**Formation energy of PtGe (Pnma) as a function of share of Pt replaced by Pd**

Calculations with SevenNet-l3i5 in SevenNet are carried out at several settings of share of Pt replaced by Pd in order to determine where the formation energy of PtGe (Pnma) reaches −0.487 eV/atom, within 0.001 eV/atom. Runs can be carried out at 0, 25, 50, 75 and 100 % only.

At 50 %, the starting point, the calculation returns −0.484 eV/atom. Being above the target, this result calls for a second run to show the direction of change. At 75 %, the value is −0.470 eV/atom. Reversing the direction of the search, the next run is made at 0 %. It gives −0.489 eV/atom. The target is enclosed by the runs at 0 % and 50 %. A calculation at 25 %, which lies between them, gives −0.487 eV/atom. This result is within the tolerance, and the search ends after four runs.